**Pressure required for a given lattice parameter b of MnFe6Co (Pmm2)**

At what pressure does the lattice parameter b of MnFe6Co (Pmm2) equal 4.8638 Å to within 0.0040 Å? This is determined by PBE calculations in VASP 6.6.1. Runs can be performed at 0, 4, 8, 12 and 16 GPa, and at no other setting.

Run 1: at 0 GPa, result 4.9263 Å. It is known that pressure usually shortens the lattice parameters. With the present value too high, the next run uses 8 GPa and gives 4.8819 Å. From the last two runs a linear estimate gives about 11.3 GPa, so the next run is at 12 GPa, the nearest setting to it. It returns 4.8617 Å. The deviation from 4.8638 Å is within the tolerance. The search is complete after three runs.